I am looking for a crystal among 10 crystals that contain calcium whose band gap is 3.6 eV, give or take 0.2 eV. Each candidate is calculated separately with SCAN in VASP. Before these calculations, all structures had been relaxed with PBEsol. The mean atomic mass is already known for every candidate and is listed below.

\begin{tabular}{lr}
\hline
candidate & mean atomic mass (u) \\
\hline
SrCaSn2O6 (P4/mmm) & 46 \\
BaCaAu2Si2 (Pmm2) & 105 \\
BaCaCd2Si2 (Pmm2) & 76 \\
Ca2TiPbO6 (I4/m) & 43 \\
BaCaF4 (R-3m) & 42 \\
CaCuSeO (Pmmm) & 50 \\
SrCaH4 (Pmc2\_1) & 22 \\
CaInTlN2 (Cm) & 77 \\
CaZr2PbO6 (Pmm2) & 53 \\
CaWO4 (I4\_1/a) & 48 \\
\hline
\end{tabular}

Earlier results for crystals that contain calcium show that those with a higher mean atomic mass mostly have a smaller band gap. This relation guides the choice among the candidates. I began with BaCaCd2Si2. Its band gap comes out as 0.0 eV. Since the result is below the target, I picked a crystal with a lower mean atomic mass: Ca2TiPbO6, at 43 u. It gives 1.9 eV. The value lies below the target, which points to a lower mean atomic mass. The next candidate is SrCaH4, with 22 u, and it yields 3.5 eV. This is the crystal I was looking for, so the search ends here.